Here the aim was a density of 4.2 g/cm³, within 0.1 g/cm³, among 12 crystals that contain phosphorus. Each candidate was calculated in turn at the PBEsol level in VASP.

Known values of the mean atomic mass for all candidates are given in the following table.

| candidate | mean atomic mass (u) |
|---|---|
| CuAg2PS4 (I-4) | 55 |
| AlIn3SbP3 (R3m) | 73 |
| AlPO4 (P2_1) | 20 |
| Ga4As2PN (Aem2) | 59 |
| InCuPCl (I2_12_12_1) | 61 |
| MnSnPN (P3m1) | 55 |
| Zn5CdP4 (P-42m) | 56 |
| CdP2O6 (C2/c) | 30 |
| NbPO5 (C2/c) | 29 |
| YMg2PC (P4mm) | 36 |
| AlGa3Bi2SbP (Cm) | 101 |
| Al4In2As5P (Pm) | 62 |

Guided by earlier results for crystals that contain phosphorus, candidates were chosen on the basis that a higher mean atomic mass mostly goes with a higher density among them.

Starting with AlPO4, we obtain a density of 2.1 g/cm³.

Being too low, the value calls for a higher mean atomic mass. For Al4In2As5P, with 62 u, the result is 4.3 g/cm³.

Since its value matches the target of 4.2 g/cm³ within the tolerance, this crystal is the one that was looked for.